Which of 12 crystals of four elements has a volume per atom of 17.385 Å³, within 0.400 Å³? The volume per atom is calculated for one candidate at a time, with PBE+D3(BJ) in VASP. The table lists the known mean atomic mass of each candidate:

| candidate | structure | mean atomic mass (u) |
|---|---|---|
| Sc2Bi2AsCl | P3m1 | 103.04 |
| TaMoSe3S | P3m1 | 90.98 |
| Sc2Bi2Te3S3 | Cm | 98.69 |
| BiSb3Te4S2 | Cm | 114.88 |
| Sb2IBrO2 | P4mm | 80.39 |
| TiTa2MoS8 | Pmm2 | 63.52 |
| WMo3Se3S5 | P3m1 | 72.41 |
| MgCd2Sn3O6 | P4mm | 58.44 |
| Ta2NbMoSe8 | Imm2 | 98.54 |
| Pt3Sn2Se8S2 | P-3m1 | 101.24 |
| Hf2Sn2Se3S5 | Cm | 82.63 |
| Hf2TiSe2S4 | P-3m1 | 76.78 |

Earlier results for crystals of four elements show a trend. Those with a higher mean atomic mass mostly have a larger volume per atom. This guides the choice.

Candidate one is BiSb3Te4S2. Its calculated volume per atom is 29.124 Å³. The value is above the target. Next is MgCd2Sn3O6, with a lower mean atomic mass of 58.44 u. It gives 16.293 Å³. A straight line through the last two results puts the target at a mean atomic mass of about 63.24 u. Of those left, TiTa2MoS8 comes nearest, at 63.52 u. It gives 18.297 Å³. Summary of the search: three runs in total, and no crystal found. Judging by the results and the guiding rule, the wanted mean atomic mass lies between 58.44 u and 63.52 u. No untried candidate has a value in this interval. Nearest was TiTa2MoS8, with 18.297 Å³.